From a set of 10 crystals that contain cadmium, a crystal with a maximum zone-centre phonon frequency without LO shift of 689.6 cm⁻¹ is sought, with a tolerance of 20.0 cm⁻¹. The maximum zone-centre phonon frequency without LO shift is computed for one candidate at a time using SevenNet-l3i5 in SevenNet 0.13.0.

The table below lists the previously calculated volume per atom for each of the candidates.

| candidate | volume per atom (Å³) |
|---|---|
| Mn2Cd2Te3Se (P3m1) | 25.4 |
| SrCd (CsCl type) | 33.9 |
| Cd3SnS4 (Cmmm) | 21.8 |
| Mg3CdHg2Te6 (Pm) | 35.8 |
| ZrCdSeC (P3m1) | 23.8 |
| In2CdSiO6 (R-3) | 11.8 |
| Mn2ZnCdTe4 (R3m) | 32.5 |
| Zn5CdTe5O (P3m1) | 27.8 |
| Cd3HgPd3Sn (Pm) | 19.1 |
| MgCd3Sn2O8 (Pm) | 12.8 |

In earlier results for crystals that contain cadmium, those with a larger volume per atom have mostly shown a lower maximum zone-centre phonon frequency without LO shift. The search makes use of this relation when selecting candidates. The first calculation is carried out for SrCd and yields a maximum zone-centre phonon frequency without LO shift of 73.3 cm⁻¹. Being below the target, this result points to a crystal with a smaller volume per atom. In2CdSiO6, whose volume per atom is 11.8 Å³, gives 695.2 cm⁻¹. This crystal is therefore the one sought, and the search ends after two runs.